At which pressure does the mean nearest-neighbour distance of La2ScAlO6 (P4/mmm) reach 2.056 Å, within 0.001 Å? Calculations with CHGNet 0.3.0 in the chgnet package answer this. Calculations are available only at 0, 2, 4 and 8 GPa.

At 4 GPa, the first result is 2.070 Å.

With the value too high and given that pressure usually brings the atoms closer together, the next run uses 8 GPa. It gives 2.056 Å.

The target 2.056 Å is met within the tolerance, which ends the search after two runs.